Search for a target minimum direct gap among crystals of space group R-3

The question considered is which of 9 crystals of space group R-3 reaches a minimum direct gap of 6.52 eV, with a tolerance of 0.30 eV. The minimum direct gap is computed candidate by candidate, with HSE03 in VASP 6.6.1. The geometries used here were obtained from an earlier relaxation with PBEsol. The mean atomic mass, known for all candidates, is given in the table below.

| candidate | mean atomic mass (u) |
|---|---|
| SnPb6S7 | 113 |
| Ba2TaBiO6 | 76 |
| SnPb6Se7 | 137 |
| La2ScAlO6 | 45 |
| Al3InO6 | 29 |
| Ba2LaTaO6 | 69 |
| ScAl3O6 | 22 |
| TaNbAg2O6 | 59 |
| La2TiZnO6 | 49 |

In earlier results for crystals of space group R-3, the minimum direct gap was mostly smaller when the mean atomic mass was higher. This tendency is used to select among the candidates.

For SnPb6Se7, the first crystal calculated, the minimum direct gap is 0.34 eV. Since the result is below target, La2TiZnO6 is chosen for its lower mean atomic mass of 49 u. It gives 4.47 eV. This result is too low. A crystal with a lower mean atomic mass is therefore next. This is ScAl3O6, with a mean atomic mass of 22 u. It gives 6.91 eV. A linear estimate from the last two results places the target near a mean atomic mass of 26 u. The closest remaining candidate is Al3InO6, at 29 u, which yields 5.35 eV. After four runs, the search is complete and has not found the wanted crystal. The interval from 22 u to 29 u is where its mean atomic mass is expected to lie, judging by the results so far and the search rule, yet no remaining candidate falls inside it. The value closest to the aim of 6.52 eV was 6.91 eV, obtained for ScAl3O6.